We search 12 crystals of space group P1 for one with a Debye temperature of 532 K to within 20 K, running MACE-MPA-0 calculations in MACE one candidate at a time. The candidates and their mean atomic mass, which is known in advance, are as follows.

| candidate | mean atomic mass (u) |
|---|---|
| Sc3AlGa4O12 | 31.6 |
| Ta4Nb2CN2 | 105.5 |
| In4AsPO10 | 45.3 |
| YScAl2N4 | 30.5 |
| LuYNb2O8 | 48.1 |
| Li2In2SiGe3O12 | 34.1 |
| MgZn3Cd2O6 | 45.1 |
| Zn4Si3GeN8 | 33.2 |
| MgZnCd2Te3Se | 97.0 |
| HfW3Se8 | 113.5 |
| AlIn5WO12 | 51.4 |
| Rb3KSn2I12 | 114.2 |

Earlier results for crystals of space group P1 show that those with a higher mean atomic mass mostly have a lower Debye temperature. We use this to guide the choice.

Our first calculation is for Rb3KSn2I12, and it gives a Debye temperature of 70 K. Since the result is below the target, we pick a crystal with a lower mean atomic mass, namely Sc3AlGa4O12 (31.6 u). It gives 525 K. That lies close enough to 532 K, so this is the crystal the search was meant to find.